The task is to find the share of S replaced by Te at which the density of SnS (Pnma) reaches 5.4 g/cm³, within 0.1 g/cm³. Each run is a rev-vdW-DF2 calculation in VASP. The set of permitted settings is limited to 0, 12.5, 62.5, 75 and 100 %.

At 100 %, the first run yields 6.4 g/cm³.

With the first run at an end of the range and its value too high, only one direction is left to explore. The workflow continues with 75 %: 6.0 g/cm³.

The last step was in the right direction but short of the target. The run at 12.5 % yields 5.2 g/cm³.

The target lies between the results at 12.5 % and 75 %, so the next run is at 62.5 %, between them. It gives 5.8 g/cm³.

Between 12.5 % and 62.5 % the result passes the target of 5.4 g/cm³, but both values stay outside the tolerance and no further setting is available. The best result is 5.2 g/cm³, at 12.5 %. A straight line through the two results reaches the target at about 29 %.